Finding the thickness of a film with (110) faces that gives AlNi (CsCl type) its desired density of states near the Fermi level

At which thickness of a film with (110) faces does the density of states near the Fermi level of AlNi (CsCl type) reach 0.482 states/eV per atom, within 0.010 states/eV per atom? Calculations with PBEsol in VASP are used to answer this question. Within this study, a crystal can be computed at 4, 10.1, 16.2 and 22.3 Å only.

The first run, at 22.3 Å, gives 0.440 states/eV per atom. With the extreme setting of the first run giving too low a result, every remaining candidate lay on a single side of it. Of these, 10.1 Å was tried next, and the calculation returned 0.483 states/eV per atom. With this result inside the tolerance, the search is complete after two runs.